We want to find the strain along [0001] under uniaxial stress at which GaAlAs2 (R3m) has a band gap of 0.765 eV, give or take 0.010 eV. The runs use LDA in VASP. Only the settings -2.25, -1.5, -0.75 and 0 % can be computed, and the search is restricted to these values.

The search begins at 0 %, with a result of 0.853 eV. Because the first run already sat at the end of the range and came out too high, every remaining setting lies on one side of it. We therefore continued with -1.5 % and obtained 0.734 eV. The target is now bracketed by -1.5 % and 0 %. A run at -0.75 %, in between, gives 0.807 eV. No setting reaches the target of 0.765 eV within the tolerance. The neighbouring settings -1.5 % and -0.75 % give results on either side of it, but neither is close enough. The closest is -1.5 %, with 0.734 eV. A straight line between the two results reaches the target at about -1.18 %.